Goal of this workflow: a mean nearest-neighbour distance of 2.218 Å (within 0.001 Å) for Al2Ga2BP5 (R3m), reached by adjusting the strain along [11-20] under uniaxial stress. Each run is a PET-OMat-S+D3(BJ) calculation in UPET. Only the following settings are available for runs: -4.5, -3, -1.5 and 0 %.

We start at 0 % and get 2.234 Å.

So far the value is too high, and stretching a crystal usually moves its atoms apart. That points to -3 % as the next setting, and it gives 2.218 Å.

This is within the tolerance of the target, so the search stops here.